For PdBi (NiAs type), the strain along [1-100] under uniaxial stress is varied until the volume per atom lies within 0.004 Å³ of 22.111 Å³. The volume per atom at each setting is calculated with PBEsol in GPAW. Runs are available only at 0, +0.8, +1.6 and +2.4 %.

A first calculation at 0 % yields 22.054 Å³. Because stretching a crystal usually gives it more volume, a value that is too low calls for a move toward +0.8 %. That run gives 22.084 Å³. From the last two runs, a straight line places the target at roughly +1.52 %, so the nearest available setting, +1.6 %, is run next and gives 22.114 Å³. The result matches the target of 22.111 Å³ within the tolerance, so the search stops after three runs.